### Tuning the minimum direct gap of WTeSe (single layer) through the biaxial strain in its plane

We searched for the biaxial strain in its plane that gave WTeSe (single layer) a minimum direct gap of 1.42 eV, within 0.02 eV. The calculations used r2SCAN in the unnamed plane-wave code. The available settings were 0, +1.5, +3 and +4.5 %. No others could be used.

First we tried +3 %. That gave 1.11 eV. The result fell short. We needed a second point, so we ran at 0 %. The value was 1.42 eV. That fell within the tolerance. No further run was needed.